## The density of Fe4AsPCl2 (P4mm) as a function of biaxial strain in the (001) plane

At which biaxial strain in the (001) plane does the density of Fe4AsPCl2 (P4mm) reach 4.801 g/cm³, within 0.010 g/cm³? We answer this with PBE+D3(BJ) calculations in VASP. The choice of settings is limited to 0, +1, +2 and +3 %.

At +3 %, the first calculation yields 4.709 g/cm³.

The value so far is too low. Since stretching a crystal usually lowers its density, the next run uses +2 %. It gives 4.766 g/cm³.

A straight line through the last two points hits the target at about +1.4 %. At +1 %, the closest available, we obtain 4.823 g/cm³.

The settings +1 % and +2 % are neighbours, and the target of 4.801 g/cm³ lies between their results. Neither result is within the tolerance. The closest is +1 %, with 4.823 g/cm³. A straight line between the two results reaches the target at about +1.4 %.